The search covered 10 crystals that contain tin, and the aim was a mean nearest-neighbour distance of 1.990 Å, within 0.040 Å. The mean nearest-neighbour distance was obtained for each candidate in turn with r2SCAN in GPAW. Before the search, the mean atomic mass of every candidate was available. These values are listed in the table that follows.

| candidate | structure | mean atomic mass (u) |
|---|---|---|
| SiGeSn2Te8 | Pmmm | 113 |
| SnBN2Cl | I-4m2 | 39 |
| Ga2CdSnAs4 | I-42m | 84 |
| SrSn2Sb2 | P-3m1 | 114 |
| Hf2SiSnO8 | I-4m2 | 53 |
| W2GeSn3 | Cm | 133 |
| Si5SnC6 | Cm | 28 |
| Si2SnC | Fmm2 | 47 |
| HfSiSn2O8 | Immm | 48 |
| TiSnO4 | F-43m | 38 |

The selection was guided by earlier results for crystals that contain tin, in which the mean nearest-neighbour distance was mostly larger where the mean atomic mass was higher. Starting with Ga2CdSnAs4, the calculation gave 2.518 Å. As the value was above the target, Si2SnC was calculated next, having a lower mean atomic mass, 47 u. It gave 1.997 Å. It was thus the crystal that had been looked for, with a result matching the target of 1.990 Å.